A search of crystals that contain strontium for a prescribed formation energy

Calculations with PBEsol in VASP are used to find, among 12 crystals that contain strontium, one with a formation energy of −0.5314 eV/atom within 0.1000 eV/atom. Each calculation treats a single candidate. The volume per atom of each candidate is known from earlier calculations and is listed in the following table.

```
candidate,structure,volume per atom (Å³)
SrMg2Sb2,P-3m1,29.71
SrZrFe4Ge4,C2/m,15.96
Sr2ZrTiO6,P4/m,12.83
SrCr7O12,Im-3,9.82
BaSrZrRuO6,F-43m,13.27
SrZrZn4Sb4,P2/m,24.18
Sr3Ti2SnO9,P4/mmm,12.37
BaSrSi4,I-4m2,23.45
BaSr2Zr3O9,P4/mmm,14.29
SrTiN2,P-6m2,15.51
Sr2TiCrTe6,P-3m1,28.92
Sr2InCdHg4,R-3m,25.31
```

Among crystals that contain strontium, a larger volume per atom has mostly gone with a higher formation energy in earlier results, and the choice is made accordingly. Starting with SrCr7O12, one obtains −2.0281 eV/atom. The result falls short of the target. The next candidate is therefore SrZrFe4Ge4, whose volume per atom is larger at 15.96 Å³. Its result is −0.3401 eV/atom. A straight line through the last two results places the target at a volume per atom of about 15.26 Å³. Of the remaining candidates, SrTiN2 comes nearest (15.51 Å³), and it gives −0.4964 eV/atom. With −0.4964 eV/atom, SrTiN2 satisfies the target, and the search is complete after three runs.